At which biaxial strain in the (0001) plane does the volume per atom of Si3GeC (R3m) come to 16.9 Å³, within 0.1 Å³? Calculations with MACE-MPA-0, run in MACE, are used to answer this. No settings other than 0, +1.2, +2.4 and +3.6 % are available for runs.

First, 0 % is tried, giving 16.7 Å³. So far the result is too low. It is known that stretching a crystal usually gives it more volume. The next setting was therefore +2.4 %, which gave 17.3 Å³. A straight line through the two latest results meets the target at about +0.8 %. The setting +1.2 % is taken as nearest and gives 17.0 Å³. With this, the target of 16.9 Å³ is matched within the tolerance. The search ends here.